For CaCdCo4O8 (F-43m), I look for the biaxial strain in the (001) plane that brings the density to 5.675 g/cm³, with a tolerance of 0.005 g/cm³. Each run is a PBE calculation in Quantum ESPRESSO 7.5. For this question, I am limited to -2, -1, 0, +1 and +2 %.

My first run is at 0 %. The result is 5.646 g/cm³. My result is too low at this point. Since stretching a crystal usually lowers its density, the next setting should be -1 %. It gives 5.672 g/cm³. This result lies within the tolerance of the target value, so no further run is needed.